Adjusting biaxial strain in the (0001) plane to reach a chosen density in SiGe3Sn4 (P3m1)

Question: at which biaxial strain in the (0001) plane does the density of SiGe3Sn4 (P3m1) reach 5.235 g/cm³, within 0.010 g/cm³? Calculations with GFN1-xTB in tblite 0.8.0 are used to find out. We can set up runs at -1.5, 0, +1.5 and +3 % and at no other setting.

First run at 0 %: 5.326 g/cm³. So far the value is too high. Known from physics: stretching a crystal usually lowers its density. Next run uses +3 % and gives 5.143 g/cm³. A straight line through the last two runs reaches the target at about +1.5 %. The nearest available setting is +1.5 %, which gives 5.237 g/cm³. Target reached, and the search ends after three runs.